Strain along [1-100] under uniaxial stress needed for the target volume per atom of SiC (R3m)

Goal: the strain along [1-100] under uniaxial stress at which the volume per atom of SiC (R3m) reaches 10.20 Å³, within 0.01 Å³. Calculations with Tersoff in LAMMPS answer this. Only the settings -0.75, 0, +0.75 and +1.5 % are available for runs.

We start at 0 % and obtain 10.09 Å³.

So far the result is too low, and stretching a crystal usually gives it more volume. The search therefore moves to +0.75 %, giving 10.14 Å³.

By a straight line through the last two points, the target lies near +1.65 %. At +1.5 %, the closest available, the result is 10.20 Å³.

This is within tolerance of the target, so the search ends.